# Finding the biaxial strain in the (001) plane that gives BaO2 (I4/mmm) a chosen minimum direct gap

This entry seeks the biaxial strain in the (001) plane at which BaO2 (I4/mmm) has a minimum direct gap of 4.58 eV. A deviation of 0.01 eV is accepted. The runs use PBE0@PBE in GPAW. Relaxation of the structures was done separately, with PBEsol. Runs are available only at the following settings: -2.4, -1.2, 0, +1.2 and +2.4 %.

Starting at +1.2 % gives a value of 4.60 eV. The value is too high. One run gives no direction. The second run, at -1.2 %, yields 4.72 eV. The last step went the wrong way. The next run is on the other side, at +2.4 %. It gives 4.55 eV. The settings +1.2 % and +2.4 % are neighbours among those available. The target of 4.58 eV lies between their results. Neither result is within the tolerance. The closer of the two is +1.2 %, with 4.60 eV. A straight line between the two results reaches the target at about +1.7 %.